This entry determines the biaxial strain in the (0001) plane at which the strain normal to the plane of KCd4P3 (R-3m) reaches -1.1 %, within 0.2 %, using PET-OMAD-S calculations in UPET. The data cover the settings -3, -1.5, +1.5 and +3 % and no others.

A first calculation at +3 % returns -2.5 %.

Given that a crystal that is stretched in a plane usually gets thinner across it, and that the present result is too low, the search continues with -1.5 %. The value there is 1.2 %.

A straight line through the last two runs reaches the target at about +1.3 %. The nearest available setting is +1.5 %, which gives -1.2 %.

The search is complete after three runs, since the result lies within the tolerance.